For CeO (rock salt), we want a density of 8.864 g/cm³ (within 0.006 g/cm³) and ask which biaxial strain in the (111) plane gives it. Calculations with PBEsol in VASP 6.6.1 were used to find out. Only the settings -1.5, -1, -0.5 and 0 % were possible for the runs.

At -1 %, the result is 8.826 g/cm³. Our current value is too low. From physics we expect that stretching a crystal usually lowers its density. Following that, we chose -1.5 %, and it gave 8.868 g/cm³. We stopped here, since this result is within the tolerance. In total the search took two runs. An interpolation between the runs puts the exact value of 8.864 g/cm³ at about -1.452 %.